## Search among crystals of the WC type for a crystal with a given elastic constant C33

Among 8 crystals of the WC type, a crystal with an elastic constant C33 of 756.3 GPa, within 20.0 GPa, was sought. Candidates were calculated one after another using PBE in Quantum ESPRESSO.

For each candidate, formation energy was available from earlier calculations and is shown here.

| candidate | formation energy (eV/atom) |
|---|---|
| WN | −0.081 |
| NbAs | −0.675 |
| TaN | −1.155 |
| VN | −1.189 |
| NbC | −0.197 |
| MoN | −0.335 |
| TiAl | −0.256 |
| NbP | −1.030 |

The choice was guided by earlier results for crystals of the WC type: in most of them, a higher formation energy came with a lower elastic constant C33. The search began with VN, whose elastic constant C33 came out as 896.2 GPa. Being too high, the value called for a crystal with a higher formation energy. NbP, at −1.030 eV/atom, was chosen and gave 387.7 GPa. The last two results, joined by a straight line, suggested a formation energy of about −1.145 eV/atom. The next run was therefore for TaN, at −1.155 eV/atom, and gave 809.8 GPa. The search ended without a match. Based on the results so far and the rule that guided the search, the wanted crystal was expected to have a formation energy between −1.155 eV/atom and −1.030 eV/atom, but none of the untried candidates fell in that range. The closest result was that of TaN, at 809.8 GPa.